The question is at which biaxial strain in the (100) plane the volume per atom of AlGaIn2P4 (I-4) reaches 22.9 Å³, within 0.1 Å³. Calculations with PBEsol in VASP answer it. Runs are available only at -2, -1, 0, +1 and +2 %.

Starting at 0 %, the calculation gives 22.6 Å³. So far the result is too low. Because stretching a crystal usually gives it more volume, the search moved to +1 %. That run gave 22.9 Å³. This value lies close enough to the target of 22.9 Å³. The search is complete.